The biaxial strain in the plane normal to [111] is sought at which BP (zinc blende) has a minimum direct gap of 3.26 eV, with a tolerance of 0.02 eV. Calculations with r2SCAN in the unnamed plane-wave code decide the question. Only the settings -2.5, -2.08, -0.83 and 0 % can be computed.

A first calculation at -2.5 % returns 3.17 eV. With -0.83 %, the next run gives 3.48 eV. This setting was chosen because the first run, made at the outermost available setting, gave a value below the target, which leaves settings on one side only. The linear estimate based on the last two runs is -2.02 %. At -2.08 %, the nearest setting available, the result is 3.25 eV. The deviation from 3.26 eV is within the tolerance. The search is complete after three runs.